Progress on matching a set phonon-limited resistivity at 300 K among crystals that contain phosphorus

We have been working through 12 crystals that contain phosphorus to find one with a phonon-limited resistivity at 300 K of 23 μΩ cm, within 3 μΩ cm, by calculating the phonon-limited resistivity at 300 K of each candidate in turn with PBEsol in the unnamed code.

Earlier calculations have already given the Fermi velocity for every candidate, and these values are collected in the following table.

```
candidate            mean Fermi velocity (×10⁵ m/s)
Ir2P (antifluorite)                           9.885
Hf2PC (P-3m1)                                 3.405
SnP (rock salt)                              14.042
In2SbP (R-3m)                                 8.102
WP (WC type)                                  6.889
NbAlPC (P3m1)                                 5.351
Mo2SbP (P-6m2)                                4.721
NbP (Cmcm)                                    4.210
SnP (I4mm)                                   13.646
AlInP2 (R-3m)                                 5.808
Sc2PSe (R-3m)                                 5.749
Zr2PC (P-3m1)                                 3.184
```

Within crystals that contain phosphorus, earlier results show the Fermi velocity and the phonon-limited resistivity at 300 K moving in opposite directions for the most part, with a higher Fermi velocity mostly meaning a lower phonon-limited resistivity at 300 K, and this informed the order of the search.

We began with WP and obtained a phonon-limited resistivity at 300 K of 10 μΩ cm. Since the value lay below the target, the next candidate was NbAlPC, which has a lower Fermi velocity of 5.351 ×10⁵ m/s, and its calculation returned 25 μΩ cm. With this result the sought crystal had been found, and no further candidates were examined.